# Which of the crystals of two elements has the wanted density

Calculations in VASP with RPBE+D4 give the density of one candidate at a time. The search covers 10 crystals of two elements. The target is 8.67 g/cm³, within 0.20 g/cm³. The table lists the known mean atomic mass of each candidate:

| candidate | structure | mean atomic mass (u) |
|---|---|---|
| NaCl | rock salt | 29.22 |
| TaSe2 | CdI2 type | 112.96 |
| PbF2 | fluorite | 81.73 |
| NbTe | WC type | 110.25 |
| TiCo | CsCl type | 53.40 |
| WS | CsCl type | 107.95 |
| TiO2 | C2/m | 26.62 |
| PbTe | rock salt | 167.40 |
| PbO2 | fluorite | 79.73 |
| InAs | wurtzite | 94.87 |

For crystals of two elements, earlier results help. When the mean atomic mass is higher, the density is mostly higher as well. The choice follows this trend.

1. Candidate one is PbF2. Its calculated density is 7.46 g/cm³.
2. The value is below the target. Next is InAs, with a higher mean atomic mass of 94.87 u. It gives 5.53 g/cm³.
3. For InAs, the value went the wrong way. So mean atomic mass alone does not decide the result. We continue. As the value fell short of the target, NbTe, whose mean atomic mass is higher at 110.25 u, was calculated next and gave 8.75 g/cm³.

This is within the tolerance. It is the crystal we were looking for.